# Searching films that contain titanium for a target work function

We seek a crystal among 8 films that contain titanium with a work function of 4.560 eV, within 0.030 eV. The work function is computed for one candidate at a time. The calculations use PBEsol in Quantum ESPRESSO.

The table gives the mean nearest-neighbour distance for each candidate. These values come from earlier calculations.

```
candidate        crystal structure    film  mean nearest-neighbour distance (Å)
TiC(001)                 rock salt  12.9 Å                               2.1081
TiMo3N2(010)                  Imm2   6.3 Å                               2.0329
TiPdSi2(010)                P2_1/m   7.0 Å                               2.4135
ZrHf2Ti2N5(010)               Imm2   6.6 Å                               2.1267
TiNiGe(001)                   Pnma   7.1 Å                               2.4258
TiNbAlC(10-10)               P-3m1   8.0 Å                               2.2544
TiCo3(111)              Cu3Au type   6.1 Å                               2.4764
TiZn(110)                CsCl type  13.2 Å                               2.6804
```

The choice rests on earlier results for films that contain titanium. There, a larger mean nearest-neighbour distance mostly comes with a larger work function. The first candidate is TiZn(110). Its work function comes out as 4.644 eV. This is too high. So a crystal with a smaller mean nearest-neighbour distance comes next. That is TiCo3(111), with a mean nearest-neighbour distance of 2.4764 Å. It gives 4.940 eV. The value for TiCo3(111) moved further from the target. The tendency with mean nearest-neighbour distance does not hold here. The search proceeds. To lower the value, a candidate with a smaller mean nearest-neighbour distance was selected. TiPdSi2(010), with 2.4135 Å, gave 4.552 eV. The result meets 4.560 eV. So this crystal is the answer.